Take 13 crystals of three elements. We look for a maximum zone-centre phonon frequency without LO shift of 229 cm⁻¹, with a tolerance of 20 cm⁻¹. We calculate one crystal after another with SevenNet-l3i5 in SevenNet. We start from what earlier calculations give us. That is the mean nearest-neighbour distance of every candidate, listed below.

```
candidate	mean nearest-neighbour distance (Å)
SrSiB12 (P4/mmm)	1.873
HfGeO4 (Cmmm)	1.956
Hf2TiSe6 (Immm)	2.754
RbNiCl3 (P6_3/mmc)	2.636
RbS3Cl (R3m)	2.529
EuAgO2 (R-3m)	2.138
K2AuF4 (C2/m)	2.356
Al3SbAs2 (I-4m2)	2.542
Na2CuO2 (I4/mmm)	2.012
Rb2Sn2O5 (P4/mmm)	2.246
Cu3AuO2 (R-3m)	1.880
Ba3Zr2Te7 (I4/mmm)	3.010
Ta3CrO8 (Immm)	2.013
```

Earlier results give us a hint for crystals of three elements. Those with a larger mean nearest-neighbour distance mostly have a lower maximum zone-centre phonon frequency without LO shift. We let this guide the choice.

The search begins with Al3SbAs2. Its maximum zone-centre phonon frequency without LO shift is 354 cm⁻¹.

That is too high. So we want a crystal whose mean nearest-neighbour distance is larger. We take Hf2TiSe6, with a mean nearest-neighbour distance of 2.754 Å. It gives 193 cm⁻¹.

Fit a line through the two latest results. It suggests a mean nearest-neighbour distance of roughly 2.707 Å. Among the rest, RbNiCl3 is closest with 2.636 Å. That gives 280 cm⁻¹.

Look at the window first. By our rule and the results, the mean nearest-neighbour distance we want sits between 2.636 Å and 2.754 Å. Now look at what is left to try. Nothing untried lands between those two values. The nearest result came from Hf2TiSe6, with 193 cm⁻¹.